To find a crystal among 14 crystals of space group P3m1 whose maximum zone-centre phonon frequency without LO shift equals 660.9 cm⁻¹ within 20.0 cm⁻¹, we calculated the maximum zone-centre phonon frequency without LO shift candidate by candidate using LDA in CP2K.

The following table gives, for each candidate, the volume per atom known from earlier calculations.

```
candidate  volume per atom (Å³)
GaInN2                     13.2
ZnPbAsP                    23.7
In4TeSeS2                  28.1
B3SbAsP                    14.0
Bi2SbS3                    25.1
MgZn2S3                    19.9
Al4TeSeS2                  23.8
Ga4TeSeS2                  23.5
GaIn2Sb3                   31.8
Zn2TeSe                    24.6
ScAl2GaN4                  11.3
In2SbN                     23.1
TiSnSe4                    22.8
ZrSiGe2                    24.1
```

Since earlier results for crystals of space group P3m1 show that a lower maximum zone-centre phonon frequency without LO shift is mostly found where the volume per atom is larger, the search was directed accordingly. The initial calculation, for Bi2SbS3, gives 255.3 cm⁻¹. As the value lies below the target, the search continued with GaInN2, which has a smaller volume per atom of 13.2 Å³ and gives 663.1 cm⁻¹. This candidate is accordingly the crystal in question, which brought the search to an end.